This memo describes a search for the strain along [001] under uniaxial stress at which Ta3W3N4 (P4mm) has a density of 16.52 g/cm³, within 0.01 g/cm³. Each run is a calculation with PBEsol in Quantum ESPRESSO. Only the settings 0, +0.75, +1.5 and +2.25 % can be used for the calculations.

The search begins at 0 %. The result is 16.66 g/cm³. So far the result is too high. It is known that stretching a crystal usually lowers its density, and this points to +0.75 % as the next setting. That run gives 16.59 g/cm³. Drawing a straight line through the last two results gives about +1.50 % for the target. The closest setting that can be run is +1.5 %. It gives 16.52 g/cm³. With this result inside the tolerance, the search for 16.52 g/cm³ is complete after three runs.